## Antimony-doped crystals that contain tellurium: locating a crystal with a prescribed substitution energy

We searched 13 antimony-doped crystals that contain tellurium for a crystal whose substitution energy equals 2.5 eV to within 0.1 eV, calculating one candidate at a time with r2SCAN in VASP. Previously calculated values of the change in volume per atom for the candidates are summarised below.

| candidate | crystal structure | defect | change in volume (%) |
|---|---|---|---|
| Sn3PbTe4 | Cmmm | Sb-doped, cell of 32 atoms | -1.01 |
| TiRuTe | half-Heusler | Sb-doped, cell of 24 atoms | 0.16 |
| Hf2Sn2TeS7 | Cm | Sb-doped, cell of 24 atoms | 0.70 |
| HgCdTe2 | P-4m2 | Sb-doped, cell of 32 atoms | -0.37 |
| Cd3TeS2 | Cmc2_1 | Sb-doped, cell of 36 atoms | 0.06 |
| InAuTe2 | R3m | Sb-doped, cell of 28 atoms | 0.29 |
| Cs2TeI6 | Fm-3m | Sb-doped, cell of 36 atoms | -0.58 |
| ZnCdTe2 | R3m | Sb-doped, cell of 28 atoms | 2.46 |
| Cd4TeSeS2 | Pmm2 | Sb-doped, cell of 32 atoms | 1.19 |
| MgHgTeSe | R3m | Sb-doped, cell of 28 atoms | 1.07 |
| Zn2TeSe | R3m | Sb-doped, cell of 28 atoms | 2.73 |
| MgHg2Te2S | P3m1 | Sb-doped, cell of 24 atoms | 3.68 |
| Cd2Hg2Te3Se | R3m | Sb-doped, cell of 32 atoms | 1.95 |

Earlier results for antimony-doped crystals that contain tellurium showed that those with a larger change in volume per atom mostly had a higher substitution energy. This guided the choice of candidates. The initial candidate, Sb-doped Cd2Hg2Te3Se, gave a substitution energy of 1.4 eV. The value was below the target. A crystal with a larger change in volume per atom, Sb-doped Zn2TeSe at 2.73 %, was calculated next and yielded 3.4 eV. A straight line through the last two results placed the target at a change in volume per atom of about 2.38 %. Of the remaining candidates, Sb-doped ZnCdTe2 came closest (2.46 %) and gave 2.5 eV. At 2.5 eV, the value for Sb-doped ZnCdTe2 satisfied the target.